Using PBE in GPAW 26.7.0, we calculated the band gap for one candidate at a time in order to find which of 8 crystals that contain indium reaches 1.41 eV within 0.05 eV. Prior to these calculations, all structures were relaxed with PBEsol.

The mean atomic mass of every candidate is known in advance and is given in the following table.

```
candidate            mean atomic mass (u)
CsRbInAgI6 (F-43m)                    120
In3Co (P4_2/mnm)                      101
Al6Ga4In2As3P9 (P1)                    49
InAuSb2 (P3m1)                        139
In4AuPt (R-3m)                        142
AlGa4InAs2P4 (Cm)                      58
In3SbS3 (R3c)                          80
InAgSeS (Cc)                           83
```

Among crystals that contain indium, earlier results show that a higher mean atomic mass generally goes with a smaller band gap. This trend guided the choice of candidates.

The search started with In4AuPt, yielding 0.00 eV. With the result below the target, the search moved to AlGa4InAs2P4, whose mean atomic mass is lower at 58 u, and obtained 1.29 eV. Linear estimation from the two most recent results points to a mean atomic mass of about 50 u. Among the remaining crystals, Al6Ga4In2As3P9, with 49 u, is closest and gave 1.39 eV. This crystal thus satisfies the target of 1.41 eV and concludes the search.